We search for the biaxial strain in the (0001) plane that sets the mean nearest-neighbour distance of InN (wurtzite) to 2.1820 Å within 0.0030 Å. Each run uses MACE-MPA-0 in MACE 0.3.16. Calculations are available only at -1.5, 0, +1.5 and +3 %.

At 0 %, the first calculation yields 2.1882 Å. The result to date is too high. The next step follows from the fact that stretching a crystal usually moves its atoms apart. Setting -1.5 % gives 2.1713 Å. Between -1.5 % and 0 %, two neighbouring settings, the result passes the target of 2.1820 Å. Both results lie outside the tolerance. With 2.1882 Å, 0 % is the closer of the two. The target would be reached at roughly -0.6 % on a straight line.